We sought, among 16 crystals of space group R3m, a crystal with a minimum direct gap of 1.86 eV, within 0.07 eV. The minimum direct gap was calculated for one candidate at a time with revPBE in SIESTA. Prior to these calculations, the geometries were optimised with PBEsol. Known values of mean atomic mass for the candidates are collected in the table below.

```
candidate	mean atomic mass (u)
AlInP2	50.94
Sc2In2BN5	40.04
ZnHgTeSe	118.14
Sc2AlIn2N5	41.66
SiC	20.05
Zn4HgS5	62.24
K2TaNbO6	44.80
BaTiO3	46.64
Sc2GaIn2N5	45.93
SrCaPt3O8	64.69
AlInCd3O6	52.28
GeTe	100.11
HfGe2N4	54.25
Ge2SnN4	45.71
GaInCdO4	51.56
Zn4CdS5	53.42
```

For crystals of space group R3m, earlier calculations indicate that the minimum direct gap is mostly smaller where the mean atomic mass is higher. This relation informed the order in which candidates were examined. We began with BaTiO3, obtaining a minimum direct gap of 2.60 eV. As the result exceeds the target, we turned to SrCaPt3O8, whose mean atomic mass is higher (64.69 u). The calculated value is 0.94 eV. A linear estimate from the two most recent results places the target near a mean atomic mass of 54.69 u. The nearest remaining candidate is HfGe2N4, with 54.25 u, which yields 1.03 eV. This is too low, so a crystal with a lower mean atomic mass was chosen next: AlInP2, with a mean atomic mass of 50.94 u. It gives 1.84 eV. This crystal is therefore the one sought, and the search ends here.